Which of these 12 crystals of four elements has a bulk modulus of 31 GPa, to within 5 GPa? To find out, we calculate the bulk modulus for one candidate at a time, using PET-MAD-S 1.6 in UPET. Before we begin, it helps to look at the mean nearest-neighbour distance of each candidate. The values come from earlier calculations and are shown below.

| candidate | mean nearest-neighbour distance (Å) |
|---|---|
| Al2GaSb2As (I-4m2) | 2.58 |
| TiNbCN (P4/mmm) | 2.18 |
| Y2ScZn8In (Pmm2) | 2.68 |
| NaYTeSe (R3m) | 2.98 |
| Y4P2Se2S (P-42m) | 2.72 |
| Ti2NbVSi8 (C222) | 2.50 |
| AlGa4P4N (Cm) | 2.19 |
| W2MoS6O3 (Cmmm) | 2.12 |
| MgSnAsP (R3m) | 2.55 |
| Cs2SBrF6 (Fm-3m) | 2.20 |
| ScGa4In3N8 (P1) | 2.00 |
| WSiGe4O8 (P2/m) | 1.91 |

When we choose among the candidates, a pattern from earlier results helps. In crystals of four elements, those with a larger mean nearest-neighbour distance mostly have a lower bulk modulus.

We begin the search with Y4P2Se2S. The result is 50 GPa.

To bring the value down, a crystal with a larger mean nearest-neighbour distance is needed. NaYTeSe, with a mean nearest-neighbour distance of 2.98 Å, gives 34 GPa.

This falls within the tolerance, so the search is complete after two runs, and this crystal is our answer.